The goal is a volume per atom of 16.67 Å³ for Sn2H2O (C2/m), with a tolerance of 0.05 Å³, and the setting we vary is the biaxial strain in the (010) plane. Each run is a rev-vdW-DF2 calculation in VASP 6.6.1. Runs exist for -1.5, -0.75, 0, +0.75 and +1.5 %. Those are the only settings we can pick from.

Our first setting is 0 %, and it gives 16.91 Å³. The value so far is too high. We know that stretching a crystal usually gives it more volume, so the next setting should lie on the side that corrects this. That points to -1.5 %, which gives 16.47 Å³. Using a straight line through the two latest runs, we'd expect the target at about -0.82 %. We run the nearest setting, -0.75 %, and get 16.69 Å³. This result is within the tolerance, which ends the search.